We search 10 crystals of space group R-3 for a lattice parameter a of 5.0006 Å within 0.1000 Å, running PBE+D3 in SIESTA on one candidate after another.

Each candidate's mean atomic mass is already known and appears below.

| candidate | mean atomic mass (u) |
|---|---|
| BiI3 | 147.4 |
| SbI3 | 125.6 |
| CaCdC2O6 | 27.3 |
| LiBiO3 | 52.8 |
| SrSnO3 | 50.9 |
| AsI3 | 113.9 |
| ZnSnO3 | 46.4 |
| CdSnF6 | 43.1 |
| AlGaO3 | 28.9 |
| PI3 | 102.9 |

Among crystals of space group R-3, those with a higher mean atomic mass mostly have a larger lattice parameter a, according to earlier results. We use this to choose the next candidate.

1. The first candidate is PI3, with a lattice parameter a of 6.9636 Å.
2. Above target. Next comes CaCdC2O6, with a lower mean atomic mass (27.3 u), and the result is 5.0099 Å.

That value meets the target, which identifies this crystal and ends the search.